The volume per atom of ZnS (zinc blende) depends on the strain along [110] under uniaxial stress. The aim is a value of 19.878 Å³, within 0.010 Å³. The runs use Stillinger-Weber in LAMMPS 22 Jul 2025. Calculations are available only at 0, +1, +2 and +3 %.

Run 1 is at +3 % and gives 19.913 Å³.

A result that is too high calls for a change of setting. The change is chosen because stretching a crystal usually gives it more volume. +2 % is taken next. It yields 19.857 Å³.

Settings +2 % and +3 % are neighbours. One result lies above 19.878 Å³, the other below it. Both are outside the tolerance. The closer result belongs to +2 % and is 19.857 Å³. A linear estimate places the target at about +2.4 %.